Using CP2K with PBE, we search for the pressure at which the volume per atom of Co3RuSi8 (C2/m) equals 12.231 Å³, allowing 0.060 Å³. Runs can be performed at 0, 5, 10 and 20 GPa, but not at any intermediate setting.

At 10 GPa, the first result is 12.745 Å³. Given that pressure lowers the volume per atom, we step from a result that is too high to 20 GPa. There we find 12.220 Å³. This lies within the tolerance, which completes the search. By interpolation, the setting for exactly 12.231 Å³ is close to 19.79 GPa.